We search 10 crystals of space group P6/mmm that contain germanium for a formation energy of -0.08 eV/atom within 0.02 eV/atom, running PBE in Quantum ESPRESSO on one candidate after another.

We have the mean atomic mass for all candidates in advance, as listed here.

```
candidate  mean atomic mass (u)
MoGe                         84
ScCo6Ge6                     64
ScRe6Ge6                    123
TiGe2                        64
PtGe2                       113
MgCo6Ge6                     63
TiCo6Ge6                     64
ScMn6Ge6                     62
CdCo6Ge6                     69
FeGe                         64
```

Among crystals of space group P6/mmm that contain germanium, those with a higher mean atomic mass mostly have a higher formation energy, according to earlier results. We use this to choose the next candidate. The first calculation, for ScRe6Ge6, returns a formation energy of 0.13 eV/atom. Too high. The next choice is PtGe2, with a lower mean atomic mass of 113 u, and it returns 0.25 eV/atom. PtGe2 breaks the rule of thumb and moves the value away from the target. Other factors besides mean atomic mass clearly matter, so the search proceeds. To bring the value down, we pick a crystal with a lower mean atomic mass, CdCo6Ge6 at 69 u. It gives -0.08 eV/atom. This crystal meets the target of -0.08 eV/atom, so the search ends after three runs.